Using PBEsol in GPAW, we look for the pressure at which the mean nearest-neighbour distance of Al3InP4 (Pm) equals 2.3786 Å to within 0.0007 Å. The choice is limited to 0, 0.5, 1 and 1.5 GPa. Runs at other settings are not possible.

Our starting point is 1 GPa, which gives 2.3746 Å. The result so far is too low, and pressure usually brings the atoms closer together. On that basis the search continues with 0.5 GPa, which returns 2.3791 Å. The result lies within the tolerance, which completes the search after two runs. An interpolation between the runs suggests that exactly 2.3786 Å lies at about 0.556 GPa.